# Target ionisation energy within sheets that contain zinc

Using HSE06@PBE in GPAW, candidates from 13 sheets that contain zinc are calculated in turn to find an ionisation energy of 7.953 eV, within 0.100 eV. Relaxation was done separately, with PBE+D3(BJ), ahead of these calculations.

From earlier calculations, band gap for each candidate is as follows.

```
candidate          form  band gap (eV)
ZnGeBr6    single layer          2.479
ZnWO4      single layer          5.468
ZnSn2O3        2 layers          1.841
ZnCd3Se4       5 layers          1.658
MgZnI4         2 layers          2.863
ZnCd2Cl6   single layer          5.373
ZnPS3          2 layers          3.270
MgZnBr4        2 layers          4.667
MgZnH4O4       2 layers          4.442
ZnSnBr6        2 layers          2.999
ZnCdCl4        2 layers          5.213
ZnCdBr4        2 layers          4.207
ZnCl2          3 layers          5.435
```

Earlier results for sheets that contain zinc show that those with a larger band gap mostly have a higher ionisation energy. This guides the choice. The first candidate is ZnCdBr4. Its ionisation energy comes out as 7.829 eV. That is below the target, so the next candidate should have a larger band gap: MgZnH4O4, whose band gap is 4.442 eV. It gives 5.477 eV. MgZnH4O4 breaks the rule of thumb: its result lies further from the target. The band gap does not settle everything, and the search continues. Since the value is too low, ZnWO4 is tried next for its larger band gap of 5.468 eV. It gives 8.983 eV. A straight line through the last two results puts the target at a band gap of about 5.167 eV. Of those left, ZnCdCl4 comes nearest (5.213 eV) and gives 8.781 eV. Since the value is too high, MgZnBr4 is tried next for its smaller band gap of 4.667 eV. It gives 7.951 eV. That matches the target of 7.953 eV within the tolerance. Search done after five runs.